For HfPbSO2 (P4/mmm), we search for the pressure that yields a maximum zone-centre phonon frequency without LO shift of 536.6 cm⁻¹, allowing a deviation of 5.0 cm⁻¹. Each trial is a calculation with PBE in Quantum ESPRESSO. For this question we are restricted to runs at 0, 3, 6, 9 and 12 GPa.

At 6 GPa, the initial run gives a value of 508.9 cm⁻¹. This is too low, and a single run does not tell us which way to move, so a second run is made at 3 GPa. It gives 482.4 cm⁻¹. The linear estimate based on the two most recent runs is about 9.1 GPa. Since 9 GPa is the nearest setting available, we calculate there and find 533.6 cm⁻¹. The result is close enough to the target value of 536.6 cm⁻¹ to fall within the tolerance, and the search is complete after three runs.

The runs described above are gathered in the table that follows, arranged in the order in which they were performed.

\begin{tabular}{lr}
\hline
pressure (GPa) & max. phonon at Γ, no LO shift (cm⁻¹) \\
\hline
6 & 508.9 \\
3 & 482.4 \\
9 & 533.6 \\
\hline
\end{tabular}